We want the volume per atom of Ga3AlAs4 (Pm) to come to 24.155 Å³, give or take 0.050 Å³, by changing the biaxial strain in the (001) plane. Each run is a calculation with GFN1-xTB in tblite. Only the following settings are available for runs: -1, 0, +1 and +2 %.

We begin at +1 % and obtain 23.787 Å³. Because stretching a crystal usually gives it more volume, a result that is too low points toward +2 %. Running at +2 %, we obtain 24.142 Å³. We have reached the target of 24.155 Å³ within the tolerance, which ends the search.